Which of 11 crystals of space group R-3m has a density of 5.88 g/cm³, within 0.20 g/cm³? We calculate the density for one candidate at a time, using PBE in the unnamed plane-wave code.

For each candidate, the mean atomic mass is known in advance. The values are listed here.

```
candidate	mean atomic mass (u)
Ga2As3	72.8
KCl2	36.7
RuSn3	114.3
ScAl3	31.5
LiZn3F2	40.2
In	114.8
Sc	45.0
AlO5	17.8
W3Mo2	148.7
Sn2TeO3	68.8
WCl	109.6
```

For crystals of space group R-3m, earlier results show that the mean atomic mass and the density mostly rise together. So a higher mean atomic mass points to a higher density. I chose candidates with this in mind.

Our first candidate is LiZn3F2, with a calculated density of 3.58 g/cm³.

The value is too low, so the next crystal needs a higher mean atomic mass. We try Ga2As3 (72.8 u) and get 5.89 g/cm³.

It meets the target within the tolerance. The search needed two runs to find this crystal.